I want to find which of 8 crystals that contain sulfur has a band gap of 1.47 eV, within 0.03 eV. I calculate the band gap one candidate at a time with PBE+D3(BJ) in CP2K 2026.2. I used structures relaxed with r2SCAN+D3(BJ) as input for these calculations.

Each candidate is listed with its mean atomic mass, known beforehand.

```
candidate,structure,mean atomic mass (u)
Sb4Te3Se2S,Cm,106
In4Se3S,Cm,91
In2SeS,P3m1,85
Sn3Se4S2,C2/m,82
Ga2SeS,P3m1,63
Ga5InS6,Cm,55
In8Te3Se3S2,Pm,100
Al2SeS,P3m1,41
```

For crystals that contain sulfur, earlier results suggest that the band gap is mostly smaller when the mean atomic mass is higher. I pick the next candidate with this in mind.

I start with Sn3Se4S2, which gives 0.78 eV. To bring the value up I go to a lower mean atomic mass: Ga5InS6 at 55 u gives 1.45 eV. The result is close enough to 1.47 eV, which makes this the crystal I was after.